**MgCd3Se2S2 (Amm2): the biaxial strain in the (010) plane that gives the wanted strain normal to the plane**

The biaxial strain in the (010) plane at which the strain normal to the plane of MgCd3Se2S2 (Amm2) reaches 1.88 %, within 0.30 %, is sought by calculations with PBEsol in GPAW. No settings other than -2.4, -1.2, +1.2 and +2.4 % were considered in the runs.

A first run at +1.2 % gives −1.18 %. The result is too low, and a crystal that is stretched in a plane usually gets thinner across it. The next setting is therefore −1.2 %, for which 1.25 % is obtained. The setting is moved on in the same direction to −2.4 %, as the last step was too short. The result is 2.56 %. No setting meets the target. The neighbouring settings −2.4 % and −1.2 % give results on either side of 1.88 %, but neither lies within the tolerance. The closer of the two is −1.2 %, with 1.25 %. Linear interpolation between them reaches the target at about −1.8 %.